Which of 10 crystals that contain selenium has a minimum direct gap of 1.1 eV, within 0.1 eV? The minimum direct gap is determined for one candidate at a time with GPAW 26.7.0 using r2SCAN. Before these calculations, all structures were relaxed using PBEsol. The mean atomic mass of every candidate is already known and is listed in the following table.

| candidate | mean atomic mass (u) |
|---|---|
| ZnHgSeS (P3m1) | 94 |
| Zn3BeSe4 (P3m1) | 65 |
| Zn3CdSeS3 (P3m1) | 60 |
| CdSe (zinc blende) | 96 |
| Cd3HgTe2Se2 (Pm) | 119 |
| Rb5NaSe3 (P-62m) | 76 |
| Na2HgSiTeSe3 (Cm) | 80 |
| Cs2HgSe2 (Pbam) | 125 |
| Mg2SeS (R-3m) | 40 |
| Na3CaYSe4 (P-43m) | 57 |

Earlier results for crystals that contain selenium show that those with a higher mean atomic mass mostly have a smaller minimum direct gap, and this trend guided the choice of candidates. The search starts with Mg2SeS, for which the calculation gives 3.5 eV. As the result exceeds the target, the search turns to a crystal with a higher mean atomic mass, namely CdSe (96 u), and obtains 1.1 eV. As this result meets the target within the tolerance, this crystal is the one being looked for, and the search was complete after two runs.